**Finding the pressure that gives Sb (R-3m) a chosen density**

We want to find the pressure at which Sb (R-3m) has a density of 7.13 g/cm³, give or take 0.04 g/cm³. To do so, we run calculations with MS2 in VASP. Only the following settings can be computed: 0, 1.5, 3 and 6 GPa.

At 0 GPa, the starting point, the result is 6.90 g/cm³.

The value so far is too low. Since pressure raises the density, the next setting to try is 1.5 GPa, on the side this points to. It gives 7.10 g/cm³.

The target of 7.13 g/cm³ has now been reached closely enough, and the search finishes after two runs.